## Pressure as a means of setting the lattice parameter a of ZrCo2Si2 (I4/mmm)

At which pressure does the lattice parameter a of ZrCo2Si2 (I4/mmm) attain 3.6476 Å, within a tolerance of 0.0050 Å? This question is addressed by PBEsol calculations in Quantum ESPRESSO 7.5. Runs could be performed exclusively at 0, 5, 10, 15 and 20 GPa, and no intermediate settings were considered.

The search starts at 0 GPa and returns 3.7021 Å.

The value obtained so far is too high. Since pressure usually shortens the lattice parameters, the next run used 10 GPa, which gave 3.6447 Å.

The value thus meets the target of 3.6476 Å within the stated tolerance, and the search ends here after two runs.